The target is a Young's modulus of 89.26 GPa, within 0.80 GPa, among 10 crystals of space group C2. We evaluate the candidates singly with GFN1-xTB in tblite 0.8.0. Each candidate already has a calculated volume per atom, shown in the table.

```
candidate     volume per atom (Å³)
Si4Ge6SnPb                   25.23
Al2Ga2SbAsP2                 23.10
HfTi5C2N2                    11.72
Al2Ga4SbAs4P                 23.74
Al5As2P3                     21.43
Al4GaInAs2P4                 22.45
Al2Ga3In3P8                  23.29
AlGa2In2P5                   23.48
Al2Ga3InP6                   22.53
Al2Ga2SbAs3                  23.87
```

Earlier work on crystals of space group C2 shows the Young's modulus mostly falling as the volume per atom rises, so candidates with a larger volume per atom are expected to have a lower Young's modulus.

Al2Ga3In3P8 comes first and gives 87.65 GPa.

The value falls short, so we move to Al2Ga2SbAsP2, with a smaller volume per atom of 23.10 Å³. It returns 79.90 GPa.

Al2Ga2SbAsP2 breaks the rule of thumb, since its result moves away from the target. Other factors besides the volume per atom matter, so the search continues. Since the value lies below the target, we choose a smaller volume per atom and calculate Al4GaInAs2P4 (22.45 Å³), which gives 76.76 GPa.

Contrary to the rule of thumb, Al4GaInAs2P4 takes the value further from the target. The volume per atom alone does not decide the outcome, and we continue. Since the value lies below the target, we choose a smaller volume per atom and calculate Al5As2P3 (21.43 Å³), which gives 89.24 GPa.

With this result the search finds its crystal and stops after four runs.